Target band gap of TiSnPb2O6 (Pmm2) and the corresponding biaxial strain in the (001) plane

Calculations with LDA in CP2K 2026.2 were used to find the biaxial strain in the (001) plane at which TiSnPb2O6 (Pmm2) attains a band gap of 1.684 eV, within 0.020 eV. Prior to these calculations, the structures were relaxed with PBE. Calculations can be performed only at the following settings: -1.6, -0.8, 0, +0.8 and +1.6 %.

A first run was made at -1.6 % and gave 1.855 eV.

With the first run placed at the end of the range and its value found to be too high, the settings on one side were excluded. The calculation at 0 % followed and gave 1.719 eV.

Continuing in the same direction, a run was made at +0.8 %, which yielded 1.635 eV.

The search was concluded without success. Neighbouring settings 0 % and +0.8 % give results on either side of 1.684 eV, but outside the tolerance. A linear estimate puts the target at roughly +0.33 %, while the best available result is 1.719 eV, for 0 %.